This workflow searches for the pressure that brings the lattice parameter c of Ti2CN (P4/mmm) to 4.2025 Å (tolerance 0.0020 Å). Each run is a GFN1-xTB calculation in tblite. Only the settings 0, 2, 4, 6 and 8 GPa are available for runs in this workflow.

Starting at 6 GPa gives a value of 4.2137 Å.

At this point the result is too high. It is known that pressure usually shortens the lattice parameters, so the search moves to 8 GPa, obtaining 4.2038 Å. With this value inside the tolerance, the workflow finishes.